Determination of the pressure that gives InB3As2N2 (R3m) the required mean nearest-neighbour distance

The pressure is varied until the mean nearest-neighbour distance of InB3As2N2 (R3m) equals 1.7298 Å to within 0.0020 Å. Each run is a calculation with PBEsol in VASP. Runs can be carried out at 0, 4, 8, 12 and 16 GPa only.

The first run, at 12 GPa, gives 1.7388 Å. With the value too high, the relation that pressure usually brings the atoms closer together determines the side on which to continue. The run at 16 GPa returns 1.7302 Å. The result matches the target within the tolerance, and the workflow stops after two runs.